We seek, among 12 crystals of four elements, a crystal whose elastic constant C44 is 18 GPa, to within 2 GPa. Candidates are calculated one after another with PBEsol in VASP. The following table gives the volume per atom of the candidates. The values come from earlier calculations.

| candidate | volume per atom (Å³) |
|---|---|
| ZnBeTeS (R3m) | 20.90 |
| Li3VTe3S (R3m) | 30.52 |
| HfTi2CN2 (I4/mmm) | 10.36 |
| SrAgTeF (P4/nmm) | 21.85 |
| NaBiTeSe (R3m) | 29.15 |
| Li2Mg2CO (R3m) | 11.30 |
| SrZnCuGe2 (I-4m2) | 18.73 |
| MgHgGe2As4 (I-4) | 24.89 |
| In3AgSb2Te2 (P-4m2) | 33.87 |
| MgZnNF (P-6m2) | 11.90 |
| Zn3BeSeS3 (P3m1) | 18.74 |
| CsKMgTe2 (P-4m2) | 40.77 |

Among crystals of four elements, a larger volume per atom has in earlier results mostly gone together with a lower elastic constant C44. The search draws on this tendency.

1. Starting with Li2Mg2CO, we obtain 68 GPa.
2. Too high a result points to a crystal with a larger volume per atom. The choice is SrAgTeF, with 21.85 Å³. It yields 27 GPa.
3. Through the two latest results we draw a straight line, which meets the target near a volume per atom of 24.17 Å³. We take MgHgGe2As4, with 24.89 Å³, and obtain 35 GPa.
4. For MgHgGe2As4, the value moved the wrong way. So the volume per atom does not decide the matter alone. The search proceeds. The next candidate, NaBiTeSe, has a larger volume per atom of 29.15 Å³, since the last result was too high. It gives 19 GPa.

This lies within the tolerance. This crystal is the one that was sought.